A crystal of required minimum direct gap, sought among crystals that contain germanium

The 13 crystals that contain germanium considered here are calculated one at a time with PBE in GPAW 26.7.0, until one gives a minimum direct gap of 1.2 eV within 0.1 eV. The crystal structures had previously been relaxed with rev-vdW-DF2. The mean atomic mass of each candidate is already known and is listed below.

| candidate | structure | mean atomic mass (u) |
|---|---|---|
| Ge3SO6 | Cmcm | 35 |
| GeO | Pmn2_1 | 44 |
| Lu2Ge2O5 | P-3m1 | 64 |
| ScGeSb3Te7 | P3m1 | 115 |
| SrGeS2 | Pmc2_1 | 56 |
| Ge3SnS4 | Pm | 58 |
| CdGe2Cl6 | P-3m1 | 52 |
| GePbP2 | R3m | 85 |
| Ge3SnI8 | P-6m2 | 113 |
| Ge3SnBr8 | P-6m2 | 81 |
| Ge8TeSe4S3 | Pm | 70 |
| Ge2SeS | Pmc2_1 | 64 |
| GeBi2Sb2Te7 | P-3m1 | 136 |

In earlier results for crystals that contain germanium, those with a higher mean atomic mass have mostly shown a smaller minimum direct gap. The search makes use of this. GeO is taken first. Its minimum direct gap is 1.9 eV. The value lies above the target, so Ge8TeSe4S3, whose mean atomic mass of 70 u is higher, is calculated next, giving 0.7 eV. Drawing a straight line through the two latest results gives a mean atomic mass of roughly 59 u. Ge3SnS4, with 58 u, is nearest among those remaining and returns 1.2 eV. That result is within the tolerance, and this crystal is therefore the one sought.